Find the biaxial strain in the (010) plane for which the in-plane stress of Zr2TiPb3O9 (Pm) equals 1.6 GPa, within 0.3 GPa. The calculations use r2SCAN and run in VASP. Only the following settings can be computed: -1.6, -0.8, +0.8 and +1.6 %.

At -1.6 %, the first calculation gives -4.0 GPa. We have a value that is too low. It is known that more stretching needs more tensile stress. This points to +0.8 % as the next setting. That run gives 1.6 GPa. This meets the target of 1.6 GPa within the tolerance. The search took two runs.